Band gap across crystals that contain magnesium: searching for a target value

The question is which of 12 crystals that contain magnesium has a band gap of 5.48 eV, within 0.10 eV. The band gap is calculated with HSE06@PBE in GPAW 26.7.0, one candidate at a time. Before these calculations, the structures had been relaxed with a different method, r2SCAN. Here are the candidates with their mean atomic mass, which is known beforehand.

\begin{tabular}{lr}
\hline
candidate & mean atomic mass (u) \\
\hline
Mg3ZnSi2Ge2O12 (P1) & 26.59 \\
KMgCO3F (P-6m2) & 20.34 \\
BaMgSe2O7 (Ama2) & 39.23 \\
LaYMgO4 (I4mm) & 45.16 \\
Mg2Cd4Se3S3 (P3m1) & 69.28 \\
Mg2CdO3 (R3) & 34.84 \\
MgAg2C2O6 (R-3) & 32.73 \\
MgHg3S4 (Pm) & 94.29 \\
Mg3Zn2Cd3S8 (Pm) & 49.84 \\
BaMgSn2O6 (P4/mmm) & 49.50 \\
MgZn4O5 (Imm2) & 36.58 \\
LiMgAs (half-Heusler) & 35.39 \\
\hline
\end{tabular}

Earlier results for crystals that contain magnesium show that those with a higher mean atomic mass mostly have a smaller band gap. That is a useful guide when choosing the next candidate.

Starting with BaMgSe2O7, the result is 2.20 eV. We are below the target, so I chose KMgCO3F, which has a lower mean atomic mass (20.34 u). The calculation gives 5.51 eV. So this crystal is the one, found after two runs.